**Choice of volume per atom for a required band gap in K2S (antifluorite)**

This memo tracks a search on K2S (antifluorite). The volume per atom is varied until the band gap is 2.44 eV within 0.03 eV. All runs use LDA in the unnamed plane-wave code. The run grid is fixed at 27.02, 29.38, 30.982, 33.646, 33.843 and 33.959 Å³. Points between these settings cannot be run.

Start at 33.843 Å³. Result: 2.11 eV.

Too low, and one point cannot show the trend. Second run at 29.38 Å³: 2.44 eV.

That meets the target of 2.44 eV within the tolerance. No further runs are needed.